### LuNbSi2O8 (I-4m2): biaxial strain in the (100) plane for a specified volume per atom

For LuNbSi2O8 (I-4m2), the biaxial strain in the (100) plane giving a volume per atom of 11.57 Å³, within 0.03 Å³, is located through MACE-MPA-0 calculations in MACE. Permitted settings for the runs are 0, +1.2, +2.4 and +3.6 %. Intermediate values are not available.

Starting at 0 % gives 11.17 Å³. The value is too low. Since stretching a crystal usually gives it more volume, the next run uses +1.2 %, which gives 11.37 Å³. From a straight line through the last two points, the target lies near +2.4 %. At +2.4 %, the nearest setting, the result is 11.56 Å³. That meets the target within the tolerance. The search stops here after three runs.